## Finding a crystal with a given magnetocrystalline anisotropy per volume among crystals of four elements

The task is to find which of 10 crystals of four elements has a magnetocrystalline anisotropy per volume of -0.91 MJ/m³, within 0.05 MJ/m³. For this, the magnetocrystalline anisotropy per volume of one candidate after another is calculated with LDA, using the unnamed plane-wave code. The orbital moment of the most magnetic element of each candidate is known from earlier calculations and is listed in the following table.

| candidate | orbital moment of the most magnetic element (μB) |
|---|---|
| MnAlNiIr (Pmmm) | 0.034 |
| MnAlNiAu (Pmmm) | 0.022 |
| ZnFe2Co4Si (P4/mmm) | 0.051 |
| MnAlNiRh (Pmmm) | 0.018 |
| FeCu3Se2S2 (P-42m) | 0.034 |
| ZnFe2Co4Si (P4/nmm) | 0.053 |
| CaCoNiSn2 (I-4m2) | 0.061 |
| MnInNiRh (Pmmm) | 0.021 |
| MnZnNiRh (Pmmm) | 0.018 |
| MnCoRhGe (F-43m) | 0.018 |

For crystals of four elements, the orbital moment of the most magnetic element and the magnetocrystalline anisotropy per volume have mostly risen together in earlier results: a higher orbital moment of the most magnetic element went with a higher magnetocrystalline anisotropy per volume. The next candidate is chosen on this basis.

The first candidate is FeCu3Se2S2, for which a magnetocrystalline anisotropy per volume of -0.13 MJ/m³ is obtained. A lower orbital moment of the most magnetic element should bring the value down, so MnAlNiAu is chosen, with 0.022 μB. Its result is -0.96 MJ/m³. The crystal that was sought has thus been found.